Search over biaxial strain in the (001) plane for a target in-plane stress of Nb2SiC (P4/mmm)

Target: an in-plane stress of 8.66 GPa (tolerance 1.00 GPa) for Nb2SiC (P4/mmm), to be reached by adjusting the biaxial strain in the (001) plane. Method PBE, code VASP 6.6.1. No settings other than -2, -1, +1 and +2 % can be run.

Starting at +1 % gives 4.62 GPa. The search moves to +2 %, because the value is too low and more stretching needs more tensile stress. At +2 % the result is 8.73 GPa. That meets the target of 8.66 GPa. Search complete.